For HfWO5 (Pm), the aim is to find the biaxial strain in the (100) plane at which the volume per atom comes to 14.162 Å³ within 0.040 Å³. Calculations with PBEsol, carried out in Quantum ESPRESSO, settle the matter. The search is confined to the settings 0, +1.5, +3 and +4.5 %, since these are the only ones at which a run can be made.

We begin at 0 %, where the calculation gives 13.596 Å³.

It is known that stretching a crystal usually gives it more volume. With the current value too low, this fixes the side on which the search must continue, and the run with +1.5 % returned 13.892 Å³.

The last two runs, joined by a straight line, suggest that the target is reached at about +2.9 %. We therefore take +3 %, the nearest setting, and obtain 14.162 Å³.

With 14.162 Å³ at +3 %, the target of 14.162 Å³ is met, and the search ends after three runs.